Looking through crystals of 5 elements for a given formation energy

Using PBEsol in the unnamed plane-wave code, we calculate the formation energy of 9 crystals of 5 elements one at a time until one comes to -2.628 eV/atom, within 0.100 eV/atom.

Before starting, we gather the volumes per atom of the candidates from earlier calculations, as shown in the table below.

| candidate | structure | volume per atom (Å³) |
|---|---|---|
| Hf4Ti2SiGeO16 | P-4m2 | 11.614 |
| CaCu2SiSeS3 | Cm | 19.876 |
| Zn2CdHg3Se3S3 | P31m | 24.697 |
| RbLiTaNbO6 | R3m | 12.818 |
| YMgGaSnN4 | Pm | 14.156 |
| AlGaCuAgTe4 | I-4 | 28.293 |
| KLiTaNbO6 | R3 | 12.431 |
| MgZnSiGeP4 | I-4 | 20.270 |
| Ga4BiSbAsP | Cm | 25.555 |

For crystals of 5 elements, earlier results suggest that the formation energy is mostly higher where the volume per atom is larger. We let this guide the search.

We start with Hf4Ti2SiGeO16, which gives -3.086 eV/atom. That is too low, so next comes a crystal with a larger volume per atom: YMgGaSnN4, whose volume per atom is 14.156 Å³. It gives -0.668 eV/atom. Drawing a straight line through the last two points, we expect the target at a volume per atom of roughly 12.095 Å³. KLiTaNbO6, with 12.431 Å³, is nearest among those left. Its result is -2.631 eV/atom. So this is the crystal in question, and no further candidates need to be checked.